Picking a crystal by substitution energy among antimony-doped crystals

Here's a search through 11 antimony-doped crystals for a substitution energy of 4.51 eV (tolerance 0.20 eV). Each substitution energy is a PET-OMat-S+D3(BJ) calculation in UPET 0.3.1, done one candidate at a time.

From earlier calculations we already know the change in volume per atom of every candidate:

```
candidate   crystal structure                                                              defect  change in volume (%)
SiPbC2                    R3m  Sb-doped, −1% biaxial strain in the (0001) plane, cell of 28 atoms                -0.635
ZrSnSeS3                 P3m1                                          Sb-doped, cell of 24 atoms                 0.260
WMo3Se3S5                  Cm                                          Sb-doped, cell of 24 atoms                 3.306
Sc2S3                    Fddd                                          Sb-doped, cell of 40 atoms                 1.037
ZnSnP2                  I-42d                                          Sb-doped, cell of 32 atoms                 0.197
WMo3Se4S4                P3m1                                          Sb-doped, cell of 36 atoms                 1.969
TiSnSeS3                 P3m1                                          Sb-doped, cell of 24 atoms                 0.273
Ga2SeS                  P-6m2                                          Sb-doped, cell of 32 atoms                 1.355
ZrO2                 P4_2/nmc                                          Sb-doped, cell of 24 atoms                 0.811
ZrHf2Se4S2               P3m1                                          Sb-doped, cell of 36 atoms                 0.283
MoSe2                P6_3/mmc                                          Sb-doped, cell of 24 atoms                 3.410
```

Earlier results for antimony-doped crystals show that a larger change in volume per atom mostly goes with a higher substitution energy, so that's a useful guide for picking the next candidate.

First up: Sb-doped Ga2SeS, with a substitution energy of 2.05 eV.

Too low. Moving to a larger change in volume per atom, the next candidate is Sb-doped WMo3Se3S5 (3.306 %), which gives 4.96 eV.

That's above the target. Next is Sb-doped WMo3Se4S4, whose change in volume per atom is smaller at 1.969 %, and it gives 4.69 eV.

This crystal fits 4.51 eV, which means the search is over after three runs.